The aim was to find the biaxial strain in the (001) plane for which the volume per atom of In6AsP5 (Pm) equals 26.96 Å³ within 0.05 Å³. All runs used PBEsol in VASP. Calculations are available only at the following settings: 0, +1, +2 and +3 %.

An initial calculation at +2 % yields 26.56 Å³.

Because stretching a crystal usually gives it more volume, a value that is too low indicates on which side the target lies. The next run was therefore made at +3 % and yielded 26.93 Å³.

This lies within the tolerance of the target value, and the search therefore stops here.